At which biaxial strain in the (001) plane does the mean nearest-neighbour distance of GeSnO4 (Cmmm) reach 1.9332 Å, within 0.0020 Å? Calculations with PET-OMat-S in UPET answer this. Calculations are available only at the following settings: -2, -1, 0, +1 and +2 %.

Starting at 0 %, the run gives 1.9525 Å. So far the result is too high. It is known that stretching a crystal usually moves its atoms apart. The search therefore continues with -1 % and obtains 1.9429 Å. A straight line through the last two runs reaches the target at about -2.0 %. The nearest available setting is -2 %, which gives 1.9341 Å. With this value inside the tolerance, no further runs are needed.